Problem: which of 14 crystals of space group P3m1 has a density of 2.73 g/cm³, within 0.20 g/cm³? The density is calculated with CHGNet 0.3.0 in the chgnet package, one candidate at a time.

For all candidates, the mean atomic mass is given below:

```
candidate    mean atomic mass (u)
AlIn3As3P                      78
Al4Ir2Ru2Mo                    88
Si15Ge                         31
GaInP2                         62
GaInAs2                        84
In2SbAs                       107
GaInN2                         53
Sc2AlGaN4                      30
Al5GaAs3P3                     44
Zr3TaAl2C2                     67
ZrHfTiO6                       46
Si3GeC4                        26
Si3C                           24
GaInSb2                       107
```

Guide for the choice: in earlier results for crystals of space group P3m1, the density is mostly higher where the mean atomic mass is higher.

The search begins with AlIn3As3P, which gives 4.82 g/cm³. Too high. Next is ZrHfTiO6, chosen for its lower mean atomic mass of 46 u, and it gives 7.21 g/cm³. Contrary to expectation, the value for ZrHfTiO6 lies further from the target. Clearly more than mean atomic mass matters, so the search goes on. Since the value is too high, the search moves to a lower mean atomic mass. The choice is Si3C (24 u), which gives 2.83 g/cm³. This is the crystal that was looked for, so the search ends here.